Finding the biaxial strain in the (0001) plane that sets the density of SiC (P6_3mc)

We wish to know the biaxial strain in the (0001) plane at which the density of SiC (P6_3mc) comes to 3.123 g/cm³, give or take 0.009 g/cm³. Calculations with PET-OMat-S+D3(BJ), carried out in UPET, will settle the question. We are restricted to the settings -1, 0, +1 and +2 %, since runs are possible at these and at no others.

Starting at -1 %, the result is 3.302 g/cm³.
As the current value is too high and stretching a crystal usually lowers its density, the search moves to +1 %. This gives 3.186 g/cm³.
A linear estimate from the last two runs puts the target at roughly +2.1 %. The nearest setting we can use is +2 %, and there the result is 3.129 g/cm³.
We are within the tolerance, so the search is complete.